The candidates are 12 crystals that contain strontium. The goal is an effective electron mass of 0.8 mₑ, within 0.1 mₑ. We calculate the effective electron mass of one candidate after another, with PBEsol in Quantum ESPRESSO. The table below gives the minimum direct gap for each candidate. The values come from earlier calculations.

| candidate | minimum direct gap (eV) |
|---|---|
| SrZnNF (P4/nmm) | 1.367 |
| SrPH (R3m) | 1.534 |
| Sr2OsH6 (Fm-3m) | 2.430 |
| SrS (rock salt) | 2.771 |
| SrAg2Te2 (P-3m1) | 0.818 |
| Sr4As2O (I4/mmm) | 1.139 |
| Ba2SrHf3O9 (P4/mmm) | 3.910 |
| SrWO4 (I4_1/a) | 4.382 |
| Sr2BN2Cl (R-3m) | 2.936 |
| KSr2AsCl2 (P-6m2) | 0.557 |
| BaSrTi2O6 (R3m) | 2.128 |
| BaSrH4 (P4/mmm) | 0.781 |

The rule for crystals that contain strontium is simple. A larger minimum direct gap mostly comes with a larger effective electron mass. So minimum direct gap guides the search.

The first candidate is Sr4As2O. Its effective electron mass comes out as 0.2 mₑ. Too low. Next is BaSrTi2O6, whose minimum direct gap is larger (2.128 eV). The result is 0.8 mₑ. The result meets 0.8 mₑ. This is the crystal we sought, found after two runs.